**FeNi (P4/mmm): finding the pressure that gives a chosen minimum optical phonon frequency**

This section determines the pressure at which FeNi (P4/mmm) attains a minimum optical phonon frequency of 206.7 cm⁻¹, with a tolerance of 1.0 cm⁻¹. All runs use PET-OMat-S in UPET. Calculations can be run only at the settings 0, 3, 6 and 9 GPa.

The search starts at 0 GPa, where the value is 203.3 cm⁻¹.

The opening run sat at one end of the range of settings. Its value is too low. This leaves only the settings on one side. The search continues with 3 GPa, which yields 210.2 cm⁻¹.

The search therefore finds no suitable setting. The target of 206.7 cm⁻¹ lies between the results of the adjacent settings 0 GPa and 3 GPa. Both lie outside the tolerance. The closer one is 0 GPa, which yields 203.3 cm⁻¹. Interpolating linearly between the two gives about 1.5 GPa.